Among 9 crystals of space group Amm2 that contain tin, we calculate the density of states near the Fermi level of one candidate at a time with PBE in FLEUR MaX-R8.1, looking for one within 0.02 states/eV per atom of 0.63 states/eV per atom.

What we already know is the mean atomic mass of each crystal:

```
candidate,mean atomic mass (u)
Zn3AlPt3Sn,115.88
Mn3CuAu2Sn2,107.47
Ni2CuSn,74.91
Mn5FeSn2,70.99
Ni2Cu3AgSn2,81.66
Cu2AuSn,110.69
Ni2AuSn,108.27
Cu5AgSn2,82.88
Ag2AuSn,132.85
```

Past results for crystals of space group Amm2 that contain tin point the way, since a higher mean atomic mass in these crystals has mostly come with a lower density of states near the Fermi level. We start with Cu2AuSn, which comes out at 0.29 states/eV per atom. That falls short of the target, which points to a lower mean atomic mass. The choice is Ni2Cu3AgSn2, with a mean atomic mass of 81.66 u, and it comes out at 0.46 states/eV per atom. The value lies below the target. A crystal with a lower mean atomic mass should help, so Mn5FeSn2 (70.99 u) is next, giving 0.84 states/eV per atom. On a straight line through the last two results, the target falls at a mean atomic mass of about 76.89 u. So we try Ni2CuSn, the closest one left at 74.91 u, and get 0.63 states/eV per atom. So this is the crystal we set out to find, and it took four runs to get there.